For GaMoAs (I4mm), we look for the biaxial strain in the (110) plane that gives a volume per atom of 14.76 Å³, accepting a deviation of 0.04 Å³. The runs are done with Quantum ESPRESSO 7.5 at the PBEsol level. Each run must use one of the settings -1.6, -0.8, 0, +0.8 and +1.6 %. Other settings are not available.

We begin with 0 %, which yields 14.93 Å³. Known from physics: stretching a crystal usually gives it more volume. With the current value too high, the search moves to -1.6 % and obtains 14.55 Å³.

Drawing a straight line through the last two results, we expect the target near -0.72 %. The closest setting we can use is -0.8 %. It gives 14.74 Å³. This lies within the tolerance around the target of 14.76 Å³, so the search ends after three runs.